At what biaxial strain in the (001) plane does the mean nearest-neighbour distance of ScAl2InN4 (I-4) reach 1.945 Å, within 0.001 Å? We answer this with LDA calculations in CP2K 2026.2. The settings open to us are limited to -1, 0, +1 and +2 %.

The first run, at 0 %, gives 1.941 Å. The value so far is too low. Since stretching a crystal usually moves its atoms apart, the next run uses +1 %, which gives 1.945 Å. Close enough to 1.945 Å, so the search is complete.